### A screen of crystals that contain magnesium by minimum direct gap

Here the question is which of 10 crystals that contain magnesium gives a minimum direct gap of 4.48 eV. A deviation of 0.10 eV is allowed. The minimum direct gap is calculated candidate by candidate, using PBE+rVV10L in VASP. The crystal structures were relaxed beforehand with PBEsol. The mean atomic mass is already available for all candidates. The table gives it.

| candidate | structure | mean atomic mass (u) |
|---|---|---|
| Mg4TeSe2S | Pm | 52 |
| Mg2As2O7 | C2/m | 28 |
| MgInS2I | P2/m | 66 |
| Mg3ZnO4 | R-3m | 25 |
| MgCdSeS | R3m | 62 |
| MgCd5Se3S3 | P3m1 | 77 |
| KNaMgF4 | I4mm | 23 |
| MgInSe2I | P2/m | 85 |
| MgGeO3 | R-3 | 29 |
| Mg2ZnO3 | P-3m1 | 27 |

Among crystals that contain magnesium, a higher mean atomic mass mostly goes with a smaller minimum direct gap. Earlier results show this. We use it to pick the next candidate.

First comes KNaMgF4. Its result is 6.23 eV.

The result is above the target. A crystal with a higher mean atomic mass is needed. MgCdSeS has a mean atomic mass of 62 u, and it gives 1.35 eV.

The result is below the target. A crystal with a lower mean atomic mass is needed. Mg3ZnO4 has a mean atomic mass of 25 u, and it gives 3.31 eV.

Consider where the search now stands. Judging by the results and the search rule, the wanted mean atomic mass lies between 23 u and 25 u. Every candidate still untried falls outside this interval. The best result so far is that of Mg3ZnO4. It reached 3.31 eV. The search therefore closes without a match.